The biaxial strain in the (0001) plane at which FeCo4Ni (P3m1) attains a density of 8.82 g/cm³, within 0.01 g/cm³, is sought through calculations with SevenNet-0 in SevenNet. The computed data cover only the settings -0.5, 0, +0.5 and +1 %.

At 0 % the result is 8.91 g/cm³. The value so far is too high. Since stretching a crystal usually lowers its density, the next run uses +1 %, which gives 8.78 g/cm³.

By a straight line through the two latest runs, the target lies at about +0.69 %, so +0.5 % is next, giving 8.84 g/cm³. Neither +0.5 % nor +1 %, adjacent among the available settings, gives a result within the tolerance of the target value, although the target of 8.82 g/cm³ lies between them. The best available is +0.5 %, at 8.84 g/cm³. The straight line joining the two results meets the target at about +0.67 %.